In this example we want to find the pressure at which the lattice parameter c of In3Ni2Cu3Pd4 (P3m1) comes to 10.6186 Å, within 0.0100 Å. We answer this with calculations using PET-OMat-S in UPET. Only 0, 3, 6 and 9 GPa are available as settings for the runs, and any answer must be chosen from among them.

To get started, we calculate at 0 GPa and obtain 10.7706 Å. With a value that is too high, we can use what physics tells us to pick the next setting. In this case pressure usually shortens the lattice parameters, which points toward 3 GPa, and that setting gives 10.6933 Å. If we draw a straight line through the two most recent results, it meets the target near 5.9 GPa. We therefore run at 6 GPa, the closest available setting, and get 10.6244 Å. This is close enough to 10.6186 Å to count as a match, so no further runs are needed. In total we made three runs.